### Determination of the pressure that yields a prescribed band gap in BaZrO3 (cubic perovskite)

Calculations with G0W0@PBE in ABINIT 10.8.3 are used to find the pressure for which BaZrO3 (cubic perovskite) attains a band gap of 4.569 eV, to within 0.004 eV. The crystal structures had previously been relaxed with PBE. The settings considered here are restricted to 0, 1.5, 3 and 4.5 GPa.

At 0 GPa, a value of 4.508 eV is obtained. The first calculation used the setting at one end of the range and gave a value below the target. The search was accordingly restricted to the remaining side, where 3 GPa yielded 4.567 eV. This lies within the tolerance, and the search was concluded after two runs.